# Tuning the band gap of MgCdS2 (R-3m) by pressure

For MgCdS2 (R-3m), which pressure gives a band gap of 1.485 eV within 0.006 eV? Calculations with PBE+D3(BJ) in GPAW decide. Given: calculations can be carried out at 0, 4, 8 and 12 GPa and at no intermediate or further setting.

At 0 GPa, the first run gives 1.432 eV. Since the first run already sat at an end of the range and came out too low, every remaining candidate lies on one side of it. Next: 8 GPa. Result: 1.518 eV. A straight line through the last two runs reaches the target at about 4.9 GPa. The nearest available setting is 4 GPa, which gives 1.481 eV. That meets the target of 1.485 eV within the tolerance, so no further run is needed.